One candidate at a time, r2SCAN calculations in VASP 6.6.1 give the effective hole mass of 12 crystals that contain boron, until one reaches 1.65 mₑ within 0.06 mₑ.

Previous calculations supply the following values of band gap:

| candidate | structure | band gap (eV) |
|---|---|---|
| B2CS | I-42d | 1.636 |
| Al3In2B3N8 | Pm | 2.382 |
| KCu2BN2 | I4/mmm | 0.471 |
| RbZn2BO3F2 | R32 | 4.013 |
| Al4BP5 | Cm | 1.501 |
| Al2B3P2N3 | Cm | 1.097 |
| GaB2SbP2 | P3m1 | 0.432 |
| B3Sb2As | Imm2 | 0.836 |
| ScGaBN3 | P-3m1 | 0.899 |
| RbBS3 | P2_1/c | 2.716 |
| Al2B4PN5 | C222 | 2.515 |
| Y3Sc2BN6 | P2/m | 0.709 |

Among crystals that contain boron, a larger band gap has mostly gone with a larger effective hole mass in earlier results, and the search uses this.

The first candidate is Al4BP5, with an effective hole mass of 0.35 mₑ. This is too low, so a crystal with a larger band gap is next: RbZn2BO3F2, with 4.013 eV. It gives 2.03 mₑ. The last value is too high. A smaller band gap points to RbBS3, at 2.716 eV, which gives 1.63 mₑ. This result lies within the tolerance, which identifies the crystal being searched for.